# Effective electron mass across crystals of space group Fmm2

This page tracks a search among 15 crystals of space group Fmm2. The goal is an effective electron mass of 0.206 mₑ, give or take 0.030 mₑ. Candidates are calculated one by one with r2SCAN in VASP 6.6.1.

We already have band gaps for all candidates from earlier calculations. They are listed below.

| candidate | band gap (eV) |
|---|---|
| In2CdSnAs2P2 | 0.45 |
| ZrSi3O8 | 5.41 |
| Sc7AlN8 | 0.97 |
| Cs2TeI3Cl3 | 1.89 |
| Al8SbAs4PN2 | 0.82 |
| Si3SnO8 | 4.22 |
| Cs2AgAuBr3Cl3 | 0.61 |
| Y3GeN3O2 | 2.72 |
| Tl4Se3S | 0.45 |
| Ga2In2Te3Se | 0.47 |
| Ba3Ti2O7 | 2.57 |
| Mg2Ge2SeC2S | 0.78 |
| LuYCl3F3 | 5.00 |
| Cs2Pb2Br5Cl | 2.22 |
| HfSi2SnO8 | 4.12 |

In earlier results for crystals of space group Fmm2, candidates whose band gap is larger mostly have an effective electron mass that is larger. We rely on this when choosing.

1. We start with Y3GeN3O2. The result is 0.733 mₑ.
2. Too high. We move to a smaller band gap and try In2CdSnAs2P2 (0.45 eV). The result is 0.035 mₑ.
3. The last two results suggest, by a straight line, a band gap of about 1.01 eV. Among those left, Sc7AlN8 is nearest with 0.97 eV. It yields 0.454 mₑ.
4. Drawing a straight line through the last two results gives a band gap of about 0.66 eV. We pick Cs2AgAuBr3Cl3, whose band gap of 0.61 eV is closest. It gives 0.314 mₑ.
5. The result is above the target. The next candidate should have a smaller band gap. We take Ga2In2Te3Se, whose band gap is 0.47 eV, and get 0.199 mₑ.

This is the crystal the search was after. It took five runs to find it.